A search was made for the pressure at which the lattice parameter a of Ba2Na2H3F3 (P-4m2) equals 4.050 Å to within 0.010 Å, using PBEsol as implemented in VASP. Calculations are available only at 0, 3, 6 and 12 GPa, so the search is confined to these settings.

A first run at 0 GPa produces 4.187 Å. Because pressure usually shortens the lattice parameters, a result that is too high points to the side of the range where 3 GPa lies, and the run at that setting gave 4.116 Å. Drawing a straight line through the last two points suggests a setting of about 5.8 GPa. The calculation at 6 GPa, the nearest possible value, gives 4.057 Å. This lies within the tolerance, and the search ended there.